The aim was a minimum direct gap of 2.94 eV for GaS (P6_3/mmc), within 0.01 eV, by adjusting the strain along [1-100] under uniaxial stress. All runs were GLLB-SC calculations in GPAW. The structures had already been relaxed with PBE+D3(BJ) before any of these calculations. I should mention that I'm limited to -1.5, -0.75, 0, +0.75 and +1.5 %, and runs at any other setting aren't possible.

At −0.75 %, the starting point, the result was 2.89 eV. Since the result is below the target and one run says nothing about the direction, I ran a second calculation at +0.75 %, which came to 2.75 eV. Fitting a straight line to the last two runs points to about −1.29 %. The run at −1.5 %, as close to that as the settings allow, gave 2.95 eV. That falls within the tolerance, so no further runs were needed.

For reference, here are all the runs described above, in the order I did them.

| strain (%) | minimum direct gap (eV) |
|---|---|
| −0.75 | 2.89 |
| 0.75 | 2.75 |
| −1.5 | 2.95 |